Finding the share of As replaced by P that gives Al3Ga2InAs6 (Cm) a set lattice parameter b

Question: at which share of As replaced by P does the lattice parameter b of Al3Ga2InAs6 (Cm) reach 3.93 Å, within 0.01 Å? Answered with PBEsol calculations in VASP. Only the settings 0, 16.7, 66.7, 83.3 and 100 % are open for runs.

First run at 100 %: 3.90 Å. The first run used a setting at one end of the available range, and its value came out too low. Only settings on one side remain, so the next run uses 66.7 %. It gives 3.95 Å.

From a linear estimate, the target lies at about 80 %. Running the nearest setting, 83.3 %: 3.93 Å. That is near enough to 3.93 Å, so the search ends after three runs.